The task: among 12 crystals of space group P6_3/mmc, find one with a maximum zone-centre phonon frequency without LO shift of 265.9 cm⁻¹, within 20.0 cm⁻¹. Each candidate is calculated in turn with r2SCAN in VASP 6.6.1.

Each candidate has a known volume per atom. These values come from earlier calculations and are listed below.

```
candidate,volume per atom (Å³)
ScN,13.50
TiGe,21.39
Nb2GeC,14.35
TaGe,21.77
TaSn,27.28
TaC,13.10
K3Sb,43.01
TaSi,20.70
BaO,24.84
Ir2Si,13.66
Pt,15.38
CsHgSb,40.84
```

For crystals of space group P6_3/mmc, earlier results help. When the volume per atom is larger, the maximum zone-centre phonon frequency without LO shift is mostly lower. The choice follows this trend.

For TaC, the first candidate, the calculation gives 708.2 cm⁻¹. Too high. We move to a larger volume per atom and pick CsHgSb (40.84 Å³). The result is 116.6 cm⁻¹. Too low. We move to a smaller volume per atom and pick TaSn (27.28 Å³). The result is 232.2 cm⁻¹. A straight line through the last two results puts the target at a volume per atom of about 23.33 Å³. Of those left, BaO comes nearest, at 24.84 Å³. It gives 253.1 cm⁻¹. The result matches 265.9 cm⁻¹ within the tolerance. The search among the crystals stops here.